Candidate by candidate, PBEsol calculations in VASP test 12 crystals that contain indium for an effective electron mass within 0.010 mₑ of 0.105 mₑ.

The following table collects the band gap of each candidate, as known from earlier calculations.

| candidate | structure | band gap (eV) |
|---|---|---|
| ScInN2 | P4/nmm | 0.398 |
| NaLiIn4Ag2S8 | C2 | 1.109 |
| YScInN3 | P3m1 | 1.105 |
| GaInB2N4 | Pm | 0.683 |
| Sc5Al2InN8 | I-4m2 | 2.329 |
| ScIn3N4 | P3m1 | 0.564 |
| InCu2BS4 | I-4 | 1.224 |
| CsInS2 | I-42d | 1.914 |
| AlGaIn2O6 | R-3 | 1.935 |
| LiTi2InO6 | R3 | 3.350 |
| In5SbP4 | I-4 | 0.320 |
| AlGaIn5BP8 | Pm | 0.453 |

The search draws on a trend in earlier results for crystals that contain indium. Those with a larger band gap mostly show a larger effective electron mass. We begin with Sc5Al2InN8, which gives 0.353 mₑ. That is too high, so we pick a crystal with a smaller band gap: AlGaIn2O6, with 1.935 eV. It gives 0.227 mₑ. A straight line through the last two results puts the target at a band gap of about 1.554 eV. Of the remaining candidates, InCu2BS4 comes nearest with 1.224 eV, and it gives 0.195 mₑ. To bring the value down, we try YScInN3, with a band gap of 1.105 eV, which is smaller. It returns 0.464 mₑ. The result for YScInN3 moves away from the target, against the rule of thumb, so the band gap is not all that counts. The search continues. Since the value lies above the target, we choose ScIn3N4 for its smaller band gap, 0.564 eV. Its result is 0.110 mₑ. This is the crystal the search is after, found after five runs.